There are 13 crystals that contain gallium to choose from, and the aim is an effective electron mass of 0.19 mₑ, within 0.01 mₑ. Each candidate's effective electron mass is computed separately at the PBE+D4 level in CP2K 2026.2. Before these calculations, the structures were relaxed using PBE.

The band gap of every candidate is already known from previous calculations. The values are as follows.

```
candidate	band gap (eV)
Ga4SeS5 (P1)	1.32
Ga2Se2S (P1)	1.02
Al2Ga5InP8 (Cm)	1.17
CsRbGa2S4 (C2)	2.84
Al3GaIn2N6 (Cm)	1.53
AlGa5As6 (R3)	0.36
Ga2InAsP2 (Imm2)	0.44
Ga4Se3S3 (P1)	1.07
GaAlAs2 (P3m1)	0.72
AlGa5N6 (R3)	2.09
AlGa2InO6 (Cm)	1.64
Ga3As2P (Imm2)	0.53
AlGa2InO6 (R3)	2.33
```

Earlier results for crystals that contain gallium show that those with a larger band gap mostly have a larger effective electron mass, and this guides the choice of candidate. Starting with AlGa5As6, one obtains an effective electron mass of 0.03 mₑ. The value lies below the target, and Al3GaIn2N6, whose band gap of 1.53 eV is larger, is tried next. The result is 0.19 mₑ. The target of 0.19 mₑ is matched to within the tolerance, and the search among the crystals stops here.